Strain along [001] under uniaxial stress as a means of setting the transverse strain of TiNbSi4 (F222)

Calculations with PBEsol, run in CP2K 2026.2, are used to locate the strain along [001] under uniaxial stress at which the transverse strain of TiNbSi4 (F222) comes to 0.29 %, with a tolerance of 0.03 %. Calculations are available at -1.5, -0.75, +0.75 and +1.5 % and at no other settings.

A first calculation is made at +1.5 % and returns −0.29 %. It is known that a crystal that is stretched in one direction usually shrinks across it. Given a value that is too low, the search turns to +0.75 %, where the result is −0.14 %.

The linear estimate from the last two runs is about −1.40 %, and the nearest available setting, −1.5 %, yields 0.29 %. With this result inside the tolerance, the search stops here, having taken three runs.